### Finding the biaxial strain in the (110) plane that gives SiGe (zinc blende) the wanted mean nearest-neighbour distance

We want to find the biaxial strain in the (110) plane at which SiGe (zinc blende) has a mean nearest-neighbour distance of 2.423 Å, within 0.001 Å. The runs are done with PBEsol in GPAW. Keep in mind that calculations are available only at 0, +1.2, +2.4 and +3.6 %, so the answer has to be one of these settings.

At 0 %, the first calculation yields 2.406 Å. So far the result is too low. Recall that stretching a crystal usually moves its atoms apart. Following that, we try +1.2 % next and obtain 2.414 Å.

From the last two runs, a linear estimate gives roughly +2.5 %. The closest available choice is +2.4 %, where we find 2.423 Å. That is within the tolerance, which ends the search after three runs.